Finding the biaxial strain in the (111) plane that gives FeSi (P2_13) a target strain normal to the plane

To find the biaxial strain in the (111) plane that brings the strain normal to the plane of FeSi (P2_13) to 0.28 % (within 0.06 %), I ran a series of MACE-MPA-0 calculations in MACE. For this I'm restricted to runs at -1, -0.5, +0.5 and +1 %.

At +0.5 % the first calculation gives −0.29 %.

The result so far is too low, and a crystal that is stretched in a plane usually gets thinner across it. That points to −0.5 %, and the run there gave 0.30 %.

This is close enough to 0.28 %, so no further runs were needed.

Between the runs, an interpolation puts exactly 0.28 % at about −0.466 %.